# Biaxial strain in the (110) plane needed for BaSrHf2O6 (P4/mmm) to reach a target strain normal to the plane

The task was to find the biaxial strain in the (110) plane at which the strain normal to the plane of BaSrHf2O6 (P4/mmm) reached −1.2 %, within 0.1 %. This was determined with PBEsol calculations in VASP. Runs were possible only at -1.6, -0.8, +0.8 and +1.6 %.

Run one was done at +0.8 % and gave −0.8 %. It was known that a crystal that is stretched in a plane usually gets thinner across it. As the current value was too high, the search moved to +1.6 %, which gave −1.2 %. The tolerance was met, and the search ended here.